Which of 13 crystals that contain magnesium has a band gap of 3.11 eV, within 0.20 eV? The band gap is calculated with LDA in VASP, one candidate at a time. Structural relaxation had been done earlier, with PBE.

The table below gives the known mean atomic mass of each candidate.

```json
[
  {"candidate": "MgOsP2", "structure": "R3m", "mean atomic mass (u)": 69},
  {"candidate": "Li2MgMn3O8", "structure": "R-3m", "mean atomic mass (u)": 24},
  {"candidate": "Mg2Zn2Si4P5N3", "structure": "P1", "mean atomic mass (u)": 31},
  {"candidate": "Mg6Al3GaO12", "structure": "Cm", "mean atomic mass (u)": 22},
  {"candidate": "MgZnCd2Te4", "structure": "Amm2", "mean atomic mass (u)": 103},
  {"candidate": "Mg4ZnPd", "structure": "C2/m", "mean atomic mass (u)": 45},
  {"candidate": "MgSiO3", "structure": "R-3", "mean atomic mass (u)": 20},
  {"candidate": "MgZn3Cd2O6", "structure": "C2", "mean atomic mass (u)": 45},
  {"candidate": "MgCd2HgTe4", "structure": "Amm2", "mean atomic mass (u)": 120},
  {"candidate": "MgSiO3", "structure": "Pnma", "mean atomic mass (u)": 20},
  {"candidate": "MgHg2Te3", "structure": "Imm2", "mean atomic mass (u)": 135},
  {"candidate": "MgZnF4", "structure": "P-42_1m", "mean atomic mass (u)": 28},
  {"candidate": "MgTi2CoO6", "structure": "R3", "mean atomic mass (u)": 27}
]
```

Since earlier results for crystals that contain magnesium show that those with a higher mean atomic mass mostly have a smaller band gap, the mean atomic mass of each candidate offered a guide to where its band gap would lie. Mg2Zn2Si4P5N3 is calculated first. Its band gap is 1.01 eV. The result lies below the target. The next candidate therefore has a lower mean atomic mass: MgSiO3 (R-3), at 20 u, which gives 5.72 eV. A straight line through the last two results puts the target at a mean atomic mass of about 26 u. Of the candidates left, MgTi2CoO6 comes nearest (27 u), and it gives 0.00 eV. This is too low, so a crystal with a lower mean atomic mass is next: Mg6Al3GaO12, whose mean atomic mass is 22 u. It gives 3.18 eV. With this, the search has found the crystal it was looking for after four runs.